Task: find the strain along [11-20] under uniaxial stress at which In3Ni2 (P-3m1) has a mean nearest-neighbour distance of 2.6512 Å (tolerance 0.0006 Å). Calculations are run with MACE-MPA-0 in MACE 0.3.16. The available settings are limited to -1.6, -0.8, 0, +0.8 and +1.6 %.

The search begins at 0 %, which gives 2.6495 Å. Too low, but one run does not show which way to go. At -1.6 %, 2.6536 Å is obtained.

A straight line through the last two runs reaches the target at about -0.66 %. The nearest available setting, -0.8 %, gives 2.6513 Å. The result lies within the tolerance of the target, so the search was ended after three runs.